This search asks which of 9 crystals that contain fluorine reaches a volume per atom of 10.33 Å³, within 0.10 Å³. We use vdW-DF-cx in SIESTA 5.4.2 and calculate one candidate at a time. The mean atomic mass is already known for every candidate and is listed in the table below.

```
candidate  structure  mean atomic mass (u)
PbF2            Pnma                    82
MgF2        fluorite                    21
NaF        rock salt                    21
CsPbF3        I4/mcm                    79
SrCaF4        P4/nmm                    34
CdF2        fluorite                    50
SrF2        fluorite                    42
CaF2        fluorite                    26
K2GeF6         P-3m1                    29
```

Earlier results for crystals that contain fluorine show that those with a higher mean atomic mass mostly have a larger volume per atom. We used this to guide our choice of candidates.

The calculation for CdF2, the first candidate, gives 12.97 Å³.

The result is above the target. Following the rule of thumb, we turn to a lower mean atomic mass and try K2GeF6 (29 u), which gives 14.64 Å³.

The result for K2GeF6 does not fit the rule of thumb, since it lies further from the target than before. More than the mean atomic mass must play a part, so we keep searching. Since we are above the target, we look for a lower mean atomic mass. For MgF2 it is 21 u, and the result is 10.39 Å³.

This is the crystal we were looking for, so the search ends here after three runs.